Locating the biaxial strain in the (110) plane at which MgIn4HgS8 (F-43m) reaches a set density

At which biaxial strain in the (110) plane does the density of MgIn4HgS8 (F-43m) reach 4.51 g/cm³, within 0.01 g/cm³? We answer this with MACE-MPA-0 calculations in MACE. Runs are possible only at 0, +1.5, +3 and +4.5 %, so the answer is limited to these settings.

We start at 0 % and obtain 4.76 g/cm³.

The current result is too high, and stretching a crystal usually lowers its density. The search accordingly continues with +1.5 % and obtains 4.68 g/cm³.

A straight line through the last two runs reaches the target at about +4.7 %. The nearest available setting is +4.5 %, which gives 4.51 g/cm³.

This is within the tolerance, so the search stops here.